Here the goal is a mean nearest-neighbour distance of 2.372 Å for Th2CeO6 (Immm), within 0.001 Å, and the setting to vary is strain along [001] under uniaxial stress. All runs use PBEsol in the unnamed plane-wave code. Settings other than -1.6, -0.8, 0, +0.8 and +1.6 % could not be run, so only those values are covered.

A first run at -1.6 % yields 2.351 Å. Given that stretching a crystal usually moves its atoms apart and that the result is too low, -0.8 % is next. That run returned 2.361 Å. A straight line through the last two runs reaches the target at about +0.08 %. The nearest available setting is 0 %, which gives 2.368 Å. From a linear estimate through the last two runs, the target should be near +0.46 %. The closest available setting, +0.8 %, gives 2.372 Å. Close enough: the result is within tolerance, and four runs were needed in total.

Below is each run mentioned above, listed in the order it was made.

```
strain (%)  mean nearest-neighbour distance (Å)
-1.6                                      2.351
-0.8                                      2.361
0                                         2.368
0.8                                       2.372
```